The question is simple to state: what pressure gives SrTiO3 (P4mm) a volume per atom of 11.604 Å³, to within 0.020 Å³? Calculations with PBEsol in Quantum ESPRESSO 7.5 provide the answer. The settings at which I am able to carry out runs are 0, 1.5, 3 and 6 GPa.

I start with a run at 0 GPa and obtain 11.815 Å³.

My result is too high at this point. Since pressure lowers the volume per atom, the next setting should be 3 GPa. It gives 11.614 Å³.

The result is close enough to the target, so I end the search after two runs.